# A worked search: matching a target maximum zone-centre phonon frequency without LO shift among crystals that contain strontium

Which of 17 crystals that contain strontium has a maximum zone-centre phonon frequency without LO shift of 488.28 cm⁻¹, within 20.00 cm⁻¹? We calculate the maximum zone-centre phonon frequency without LO shift with MACE-MPA-0 in MACE 0.3.16, one candidate at a time. We already have the mean atomic mass for all the candidates, as listed here.

```
candidate            mean atomic mass (u)
SrHfTi2O6 (R32)                        46
SrZrSnPbO6 (P4/mmm)                    60
SrZrO2 (R3m)                           53
Sr2Au2AsP (P-6m2)                     113
SrAg2O2 (I4_1/amd)                     67
Sr2ZrSnO6 (Pmm2)                       48
Ba2SrSn3O9 (Cmmm)                      57
SrTi2SnO6 (Fm-3m)                      40
SrEuGa8 (C2/m)                         80
SrGa2O4 (Cc)                           42
KSrIn3P4 (P-43m)                       66
Sr2CaTa3O9 (Cmmm)                      60
SrLaAlO4 (I4mm)                        45
SrGa2Pd2 (I4/mmm)                      88
Sr2TiIrO6 (I4/m)                       51
SrPd2BiP (I4mm)                       108
SrSn2PbO6 (Fm-3m)                      63
```

A useful pattern from earlier results: among crystals that contain strontium, a higher mean atomic mass mostly comes with a lower maximum zone-centre phonon frequency without LO shift. We will use this as a guide.

We start with SrPd2BiP. The calculation gives 216.48 cm⁻¹.

To bring the value up toward the target, we try SrEuGa8, with a lower mean atomic mass of 80 u. The result is 219.15 cm⁻¹.

We are below the target, so we go to SrZrO2, whose mean atomic mass of 53 u is lower. This gives 475.44 cm⁻¹.

This is within the tolerance of the target, so this crystal is the one we were looking for.